For MoBi2O6 (Cmce), I searched for the pressure that sets its lattice parameter b to 16.47 Å, within 0.06 Å, using PBEsol in VASP. Only the following settings could be computed: 0, 4, 8 and 12 GPa.

The first calculation, at 12 GPa, comes out at 15.35 Å. So far the value was too low. It is well established that pressure usually shortens the lattice parameters, so the next setting to try was 8 GPa, and it gave 15.71 Å. Drawing a straight line through the last two results, I expect the target near −0.4 GPa. I ran the closest available setting, 0 GPa, and got 16.51 Å. That result lies within the tolerance, so three runs were all it took.